Aim: among 14 films with (101) faces, find one with an ionisation energy of 5.654 eV, within 0.200 eV. Candidates are calculated one by one with HSE06@PBE in GPAW. The structures were relaxed beforehand with r2SCAN, a different method.

The table lists the band gap of each candidate, as known from earlier calculations.

```
candidate      crystal structure             film  band gap (eV)
ZnGa2S4(101)               I-42m           14.0 Å          3.085
TlS(101)                  I4/mcm           10.2 Å          1.953
MgF2(101)                 rutile            7.7 Å          8.301
NaMgSb(101)               P4/nmm           11.8 Å          1.118
RbInTe2(101)              I4/mcm            8.5 Å          2.153
ZnIn2Se4(101)              I-42m            5.1 Å          2.187
Na4SeS(101)               P4/mmm           15.3 Å          3.106
Hf2N2O(101)               I4/mmm           11.2 Å          3.554
PtS(101)                P4_2/mmc           12.1 Å          1.359
Bi2SeO2(101)              I4/mmm            3.7 Å          2.371
NaReO4(101)               I4_1/a            9.8 Å          5.425
SiGe2(101)              I4_1/amd  3.9 Å, H-capped          2.736
InTlTe2(101)              I4/mcm           10.9 Å          1.357
GeO2(101)                 rutile            4.8 Å          5.272
```

Since a larger band gap has mostly meant a higher ionisation energy for films with (101) faces in earlier results, the next candidate is picked by its band gap.

First up is RbInTe2(101), at 5.114 eV. Since the result falls short of the target, the next candidate is chosen with a larger band gap. This is SiGe2(101), with a band gap of 2.736 eV, and its calculation yields 5.322 eV. The linear estimate from the last two results is a band gap of about 3.667 eV. The closest remaining candidate is Hf2N2O(101), at 3.554 eV: 5.749 eV. This crystal is the one the search was looking for.